### Biaxial strain in the (001) plane as a means to set the mean nearest-neighbour distance of CoNiPd2Ge4 (Pm)

We determine, with MACE-MPA-0 in MACE 0.3.16, the biaxial strain in the (001) plane at which CoNiPd2Ge4 (Pm) attains a mean nearest-neighbour distance of 2.4359 Å to within 0.0007 Å. Calculations are available only at -1, 0, +1 and +2 %.

We begin at 0 % and obtain 2.4262 Å.

The result so far is too low. Given that stretching a crystal usually moves its atoms apart, +2 % is run next and yields 2.4354 Å. This satisfies the tolerance, and the search is complete after two runs.